Matching a wanted maximum zone-centre phonon frequency without LO shift among crystals of space group R-3m

This report tracks a search among 12 crystals of space group R-3m for a maximum zone-centre phonon frequency without LO shift of 227.6 cm⁻¹ within 10.0 cm⁻¹, using PBE+D3(BJ) in the unnamed code, one candidate per run.

The volume per atom of each candidate is known from earlier calculations:

| candidate | volume per atom (Å³) |
|---|---|
| HfNCl | 17.00 |
| Bi3SbTe6 | 33.09 |
| Bi3SbS6 | 25.04 |
| Bi3SbSe6 | 27.70 |
| Mo4Te3 | 18.99 |
| AlCuS2 | 18.16 |
| Sb2Te3 | 31.49 |
| CaCl2 | 27.26 |
| CdCl2 | 25.15 |
| ZnCl2 | 21.38 |
| CdPbI4 | 38.43 |
| ZnPbI4 | 35.98 |

For crystals of space group R-3m, earlier results link a larger volume per atom mostly to a lower maximum zone-centre phonon frequency without LO shift. The next candidate is chosen accordingly. Starting with AlCuS2, we obtain a maximum zone-centre phonon frequency without LO shift of 487.1 cm⁻¹. Too high. We move to a larger volume per atom and take Sb2Te3 (31.49 Å³), which gives 166.9 cm⁻¹. A straight line through the last two results meets the target at a volume per atom of about 28.96 Å³, so we calculate Bi3SbSe6, the nearest remaining at 27.70 Å³, and get 186.7 cm⁻¹. A linear estimate from the last two results places the target near a volume per atom of 19.87 Å³. The closest remaining candidate is Mo4Te3, at 18.99 Å³, which gives 304.8 cm⁻¹. The last two results, joined by a straight line, point to a volume per atom near 24.68 Å³. Among those left, Bi3SbS6 at 25.04 Å³ is closest, and it gives 270.0 cm⁻¹. The result is above the target, so the next candidate has a larger volume per atom. CaCl2, at 27.26 Å³, gives 230.2 cm⁻¹. The target of 227.6 cm⁻¹ is met, and the search ends with this crystal.